Among 11 crystals of four elements, which reaches a maximum zone-centre phonon frequency without LO shift of 724.6 cm⁻¹ to within 20.0 cm⁻¹? UPET calculations with PET-OMat-S, one candidate at a time, will tell. Already available for every candidate is its mean atomic mass:

| candidate | mean atomic mass (u) |
|---|---|
| Mn2CoRuGe2 (P-6m2) | 69.19 |
| Mn3FeNiPd3 (Imm2) | 74.83 |
| Li2TaMn3O8 (C2/m) | 34.83 |
| YSc2Ga3N6 (Cm) | 39.34 |
| SnPbTeS (R3m) | 121.39 |
| TiWSiC (Pmm2) | 67.95 |
| La2ScAlO6 (P4/mmm) | 44.58 |
| CdGeB2C (Pmn2_1) | 43.73 |
| GaInSbN (Pm) | 80.08 |
| In3Ni2Au3Pd4 (P3m1) | 123.20 |
| Co4NiRuGe4 (P4/mmm) | 68.60 |

Earlier results for crystals of four elements show that those with a higher mean atomic mass mostly have a lower maximum zone-centre phonon frequency without LO shift. This guides the choice of candidates. The first candidate is SnPbTeS, with a maximum zone-centre phonon frequency without LO shift of 160.9 cm⁻¹. The value falls short of the target, so the next candidate has a lower mean atomic mass. Co4NiRuGe4, at 68.60 u, gives 256.1 cm⁻¹. Since that is too low, Li2TaMn3O8, with a lower mean atomic mass of 34.83 u, is next. Result: 712.4 cm⁻¹. This crystal is the one sought, and the search ends here.